## Ba3Zr2S7 (I4/mmm): biaxial strain in the (001) plane required for a given minimum direct gap

This search determined the biaxial strain in the (001) plane at which the minimum direct gap of Ba3Zr2S7 (I4/mmm) equalled 0.780 eV within 0.005 eV, using PBE in the unnamed code. Calculations could be carried out only at -2.4, -1.6, -0.8 and 0 %.

The first run, at 0 %, gave 0.815 eV.

At the outermost setting, the first run had returned a value above the target. The search continued on the one remaining side with -1.6 %, which gave 0.767 eV.

A linear estimate from the last two runs gave about -1.17 %, and the calculation was therefore made at -0.8 %, the nearest setting, yielding 0.794 eV.

The search ended without a matching setting. Between -1.6 % and -0.8 %, which were adjacent, the results bracketed 0.780 eV without either lying within the tolerance. The nearest value, 0.767 eV, belonged to -1.6 %. A straight line through both results crossed 0.780 eV near -1.21 %.